**Matching a required band gap across crystals of space group C2**

Which of the 8 crystals of space group C2 has a band gap of 2.6 eV, within 0.2 eV? To answer this, candidates were calculated one after another with rSCAN in VASP 6.6.1. Structural relaxation had been performed separately, using PBEsol, before the properties were calculated.

The following table gives the known mean atomic mass of each candidate.

| candidate | mean atomic mass (u) |
|---|---|
| Nb2VCN2 | 46 |
| Si4GeSnO12 | 28 |
| Si2SnO6 | 30 |
| AgAsO2 | 54 |
| LuBiSb | 169 |
| Ga2In4Sb3P3 | 88 |
| CaMgZn2Sn2Se8 | 76 |
| Ga2In4Sb3As2P | 95 |

The selection relied on a trend seen in earlier results for crystals of space group C2, in which a higher mean atomic mass usually accompanies a smaller band gap.

The initial candidate was Si2SnO6, whose band gap came out at 4.0 eV. Since the value was too high, CaMgZn2Sn2Se8 was calculated next, its mean atomic mass of 76 u being higher. The result was 1.7 eV. A linear estimate based on the two latest results puts the target near a mean atomic mass of 58 u. The nearest remaining candidate is AgAsO2, with 54 u, which yielded 2.6 eV. This crystal thus satisfies the target of 2.6 eV and concludes the search.